## Finding the biaxial strain in the (0001) plane that gives C (P6_3/mmc) the wanted strain normal to the plane

At which biaxial strain in the (0001) plane does C (P6_3/mmc) have a strain normal to the plane of −0.563 %? We accept a deviation of 0.060 %. The calculations use LDA in SIESTA. Only the settings -1, -0.5, +0.5 and +1 % can be used for the runs.

The search starts at +1 %, with a result of 0.558 %.

The first setting was at the edge of the range. Its result is too high. The remaining settings all lie on one side of it. Next comes −0.5 %, which gives −0.266 %.

From the last two runs, a straight line points to about −1.04 %. We use −1 %, the nearest available setting. The result is −0.546 %.

We are close enough to −0.563 % now, so we stop. In total we made three runs.

The table below lists all runs in the order in which they were made.

| strain (%) | normal strain (%) |
|---|---|
| 1 | 0.558 |
| −0.5 | −0.266 |
| −1 | −0.546 |